A worked example: biaxial strain in the (110) plane and the volume per atom of CaLi2ZrAs4 (P4mm)

Here we search for one setting. What biaxial strain in the (110) plane brings the volume per atom of CaLi2ZrAs4 (P4mm) to 19.403 Å³? We accept any result within 0.040 Å³. The runs use SIESTA 5.4.2 with optB88-vdW. We can only run the calculation at a fixed set of settings. These are -0.75, 0, +0.75 and +1.5 %.

The first run is at -0.75 %. It gives 19.332 Å³. We are too low at the moment. Recall that stretching a crystal usually gives it more volume. This points us to +0.75 %, which gives 19.740 Å³. Now the target is bracketed. It falls between the values at -0.75 % and +0.75 %. We run at 0 %, in between. The result is 19.530 Å³. So the available settings are not fine enough. The target of 19.403 Å³ falls between the results for -0.75 % and 0 %, two neighbours, and both miss. The closer result is for -0.75 %: 19.332 Å³. A linear estimate places the target at about -0.48 %.